## Finding a suitable density among crystals that contain palladium

This search looked for a crystal among 8 crystals that contain palladium with a density of 7.2 g/cm³, within 0.1 g/cm³. The density was computed one candidate at a time, with PBE in the unnamed code.

Before the search began, the mean atomic mass of each candidate was known. It is given below.

| candidate | structure | mean atomic mass (u) |
|---|---|---|
| PdTe2 | CdI2 type | 121 |
| Fe2PdPt | Pmmm | 103 |
| InPd2Sb | Pmma | 112 |
| Li2PdO2 | C2/m | 30 |
| Pd2SnBi | P-6m2 | 135 |
| Zn2NiPd | Pmmm | 74 |
| AuPd3Sn4 | C2/m | 124 |
| Co2NiPdP2 | P-62m | 57 |

Among crystals that contain palladium, a higher mean atomic mass had mostly come with a higher density in earlier results, so this trend was followed when picking candidates. The search began with Li2PdO2. Its density came out as 4.8 g/cm³. The value was too low. The next candidate therefore had a higher mean atomic mass: Zn2NiPd, with 74 u, which gave 9.2 g/cm³. The last two results, joined by a straight line, pointed to a mean atomic mass of about 54 u. The next candidate was therefore Co2NiPdP2, with 57 u, and it gave 8.1 g/cm³. After three runs, the search ended without a match. Based on the results so far and the rule that guided the search, the wanted crystal should have had a mean atomic mass between 30 u and 57 u, but none of the untried candidates fell in that range. The closest result was that of Co2NiPdP2, at 8.1 g/cm³.